GaSBr (Pmmn): the minimum direct gap as a function of the strain along [010] under uniaxial stress

The task is to determine the strain along [010] under uniaxial stress that brings the minimum direct gap of GaSBr (Pmmn) to 1.69 eV ± 0.01 eV, by calculations with r2SCAN in GPAW. The structures used here are those obtained by relaxation with PBE+D3(BJ). Runs can be performed at -3.6, -2.4, -1.2 and 0 % and at no other settings.

A first calculation at 0 % yields 1.77 eV.

A value too high at the extreme setting leaves settings on one side only. Of these, -2.4 % comes next. Its result is 1.65 eV.

The last two runs, joined by a straight line, meet the target near -1.6 %. Of the available settings, -1.2 % is closest. It gives 1.71 eV.

No setting meets the tolerance. The target of 1.69 eV lies between the results for -2.4 % and -1.2 %, which are neighbouring settings, but neither result is close enough. The closer is -1.2 %, with 1.71 eV. A straight line between the two results reaches the target at about -1.6 %.

All runs are collected in the following table, in chronological order.

| strain (%) | minimum direct gap (eV) |
|---|---|
| 0 | 1.77 |
| -2.4 | 1.65 |
| -1.2 | 1.71 |